The question is which of 10 crystals that contain calcium has a net spin moment per atom of 0.311 μB, within 0.020 μB. The net spin moment per atom is calculated with PBE in CP2K 2026.2, one candidate at a time. For each candidate, the volume per atom is known from earlier work. The table lists them.

```
candidate,structure,volume per atom (Å³)
CaNiPI,R3m,27.456
CaRu2PbO6,Imm2,12.354
Ca2TiRuO6,I4/m,11.681
CaZrRuPbO6,F-43m,13.306
Ca2Ir2SO5,Cm,12.780
Ca2Mn3O8,C2/m,11.932
SrCaFe2O6,P4/mmm,11.246
CaFe2PbO6,P4/mmm,11.429
Ba2CaIrO6,Fm-3m,15.200
BaCaFe2O6,P4/mmm,11.789
```

For crystals that contain calcium, previous results suggest that the volume per atom and the net spin moment per atom tend to move in opposite directions. So a candidate with a larger volume per atom is likely to have a smaller net spin moment per atom.

I started with Ca2Mn3O8, which gives 0.692 μB. The result is above the target, so I moved to a crystal with a larger volume per atom, namely Ba2CaIrO6 (15.200 Å³). That gives 0.283 μB. Drawing a straight line through the last two points, the target sits near a volume per atom of 14.976 Å³. The closest remaining crystal is CaZrRuPbO6, at 13.306 Å³, which gives 0.200 μB. With CaZrRuPbO6 the value went the wrong way, which shows that the volume per atom is not the only factor. To bring the value up, the next candidate needs a smaller volume per atom. That is CaRu2PbO6, with 12.354 Å³, which gives 0.319 μB. So this crystal is the one, found after four runs.